# Crystals that contain gallium: matching a target effective electron mass

Which of 11 crystals that contain gallium has an effective electron mass of 0.368 mₑ, within 0.010 mₑ? Each candidate is calculated in turn. The calculations use rSCAN in VASP. The structures used here come from an earlier relaxation with PBE.

For each candidate, the minimum direct gap is known from previous calculations. The table collects these values.

| candidate | minimum direct gap (eV) |
|---|---|
| Lu2GaInO6 (P-6m2) | 2.894 |
| GaInCu2O4 (P-3m1) | 1.304 |
| AlGa3O6 (Cm) | 3.104 |
| Ga2SiO5 (Pnma) | 3.867 |
| Sc2GaInO6 (P-6m2) | 2.905 |
| Al2Ga6P7N (Pm) | 1.043 |
| GaIn2BN4 (Cm) | 0.618 |
| YGaN2 (P3m1) | 1.375 |
| GaInBi2O6 (P-6m2) | 2.252 |
| LaYGa2O6 (P4/mmm) | 3.604 |
| Al3GaB2As6 (Cm) | 0.580 |

Earlier results cover crystals that contain gallium. In them, a larger effective electron mass usually accompanies a larger minimum direct gap. That trend guides which candidate comes next. First candidate: GaIn2BN4. The calculation gives 0.119 mₑ. The result is below the target. So a crystal with a larger minimum direct gap comes next: Lu2GaInO6, at 2.894 eV. It yields 0.362 mₑ. That is the crystal looked for. No further candidates are needed.